The aim is to identify, among 14 crystals that contain platinum, a crystal with a maximum atomic spin moment within 0.1 μB of 4.0 μB. The maximum atomic spin moment is obtained with revPBE in SIESTA for a single candidate at a time. Structural relaxation preceded these calculations and was carried out with PBEsol.

The density of states near the Fermi level of each candidate, known from earlier calculations, is listed in the table below.

| candidate | structure | DOS within 0.2 eV of the Fermi level (states/eV per atom) |
|---|---|---|
| MnPt | CsCl type | 0.53 |
| Co3Ni3Pt | R3m | 1.23 |
| Mn2Fe5Pt | Amm2 | 1.06 |
| Fe3CoNiPt | P4mm | 0.88 |
| Fe5Ni2Pt3 | P4/mmm | 0.70 |
| CoCuPt2 | P2/m | 1.17 |
| FeNi6Pt | P4/mmm | 1.18 |
| Co3Ni3Pt2 | Pm | 1.11 |
| Fe2Co2NiPt | Amm2 | 0.82 |
| Co2PdPt | Pmmm | 1.15 |
| NiPt | P4/mmm | 1.39 |
| CoCuPt2 | Pmmm | 0.87 |
| Fe3Pt | Cu3Au type | 1.05 |
| NiPt | R-3m | 1.41 |

Among crystals that contain platinum, a higher density of states near the Fermi level has generally gone together with a smaller maximum atomic spin moment in earlier results, and the search makes use of this.

For Fe2Co2NiPt, the first candidate, the calculation yields 2.8 μB. The value lies below the target. The search therefore turns to MnPt, whose density of states near the Fermi level of 0.53 states/eV per atom is lower, and obtains 4.0 μB. Its value lies within the tolerance, and this crystal is accordingly the one that was sought. The search required two runs.